# Pressure as a route to a target lattice parameter c in TaNb3Bi4 (Pmm2)

To find the pressure that brings the lattice parameter c of TaNb3Bi4 (Pmm2) to 12.2126 Å within 0.0200 Å, runs with PBE in VASP 6.6.1 are made at several settings. Runs could be performed at 0, 1.5, 3 and 6 GPa and at no other settings.

The search begins at 3 GPa, which gives 12.3710 Å. The value so far was too high. Since pressure usually shortens the lattice parameters, the next run moved to 6 GPa, which gave 12.2257 Å. The result falls within the tolerance, which concluded the search.